Here the pressure serves as the setting to be tuned. The goal is a change in volume per atom of -4.0 % for Nb3Si (Pm-3n), within 0.1 %, as calculated with PBE in Quantum ESPRESSO. The calculations are available only at the following settings: 2, 4, 6 and 8 GPa.

At 2 GPa, the result is -1.1 %. The first run was made at an extreme setting. Its result was too high. This left only the settings on one side as candidates. The next choice was 6 GPa, which gave -3.1 %.

A linear estimate from the last two results points to about 7.8 GPa. The run at 8 GPa, the closest available setting, gives -4.0 %. The result meets the target of -4.0 % within the tolerance. No further run is needed, and the search ends after three runs.